Sought here is the strain along [110] under uniaxial stress that gives Sc3AlN4 (P-43m) a volume per atom of 13.416 Å³ within 0.006 Å³. The values come from r2SCAN in VASP 6.6.1. At settings other than -1.5, -0.75, 0, +0.75 and +1.5 %, no runs can be done.

Starting at 0 % yields 13.451 Å³.

The value so far is too high. Since stretching a crystal usually gives it more volume, the next run moves to -0.75 %, which gives 13.417 Å³. This falls within the tolerance, so the search for 13.416 Å³ ends with two runs.